# Crystals that contain iron: screening by net spin moment per atom

Goal: find, among 9 crystals that contain iron, a crystal whose net spin moment per atom is 0.167 μB within 0.040 μB. Calculations use r2SCAN in GPAW, one candidate at a time. No relaxation was part of these runs. The structures had already been relaxed with rev-vdW-DF2. Earlier calculations already give the density of states near the Fermi level of every candidate, listed below.

| candidate | DOS within 0.2 eV of the Fermi level (states/eV per atom) |
|---|---|
| NbFeTe2Se2 (P2/m) | 0.61 |
| FeNiSe2 (P-4m2) | 0.83 |
| FeCl2 (R-3m) | 0.71 |
| InFeTeSe (P3m1) | 0.43 |
| NbFeSe4 (P-6m2) | 0.50 |
| FeBr2 (CdI2 type) | 0.78 |
| MnFeSe2 (P-4m2) | 0.42 |
| NbFeSe2S2 (P2/m) | 0.35 |
| FeCl2 (CdI2 type) | 0.67 |

For crystals that contain iron, past results show a higher density of states near the Fermi level usually together with a larger net spin moment per atom. Candidates are picked accordingly. The search starts with FeBr2, whose net spin moment per atom comes out at 1.333 μB. Too high. Next is NbFeSe2S2, which has a lower density of states near the Fermi level (0.35 states/eV per atom), giving 0.157 μB. This is the crystal we were looking for, so the search stops here.